The band gap of films that contain magnesium and the search for a target value

We search 16 films that contain magnesium for a band gap of 2.69 eV, within 0.10 eV, and calculate the band gap for one candidate at a time with PBE in GPAW 26.7.0. Earlier calculations give the mean nearest-neighbour distance of each candidate, as listed below.

| candidate | crystal structure | film | mean nearest-neighbour distance (Å) |
|---|---|---|---|
| LaMgAlAu(110) | F-43m | 10.2 Å | 2.943 |
| MgCdSeS(11-20) | R3m | 4.2 Å | 2.445 |
| CaMgZnO3(001) | – | 9 Å, Ca at the surface | 2.126 |
| MgZnAg(001) | – | 10 Å, Ag at the surface | 2.833 |
| MgC2(001) | I4/mmm | 8.4 Å | 1.574 |
| MgGeN2(11-20) | P3m1 | 6.5 Å | 1.871 |
| Mg2ZnO3(001) | Immm | 4.5 Å | 2.095 |
| Mg2AsI(11-20) | R3m | 4.4 Å | 2.583 |
| LiMgAs(110) | half-Heusler | 4.4 Å | 2.598 |
| MgAl2Cu(001) | Cmcm | 14.2 Å | 2.558 |
| Li2Mg(100) | Cmcm | 7.3 Å | 2.823 |
| MgTe(110) | zinc blende | 20.7 Å | 2.788 |
| Mg2Ge(111) | antifluorite | 14.8 Å | 2.750 |
| MgPbSeS(11-20) | R3m | 6.1 Å | 2.587 |
| Li4Mg2GaAu(11-20) | R3m | 6.9 Å | 2.745 |
| MgZnO2(11-20) | R3m | 6.5 Å | 1.922 |

Earlier results for films that contain magnesium show that those with a larger mean nearest-neighbour distance mostly have a smaller band gap. I use this to guide the choice.

1. Our first calculation treats CaMgZnO3(001) and gives a band gap of 1.34 eV.
2. Since the last value is too low, the next candidate is MgC2(001), with a smaller mean nearest-neighbour distance of 1.574 Å. We obtain 2.69 eV.

This matches 2.69 eV within the tolerance, so the search ends here after two runs.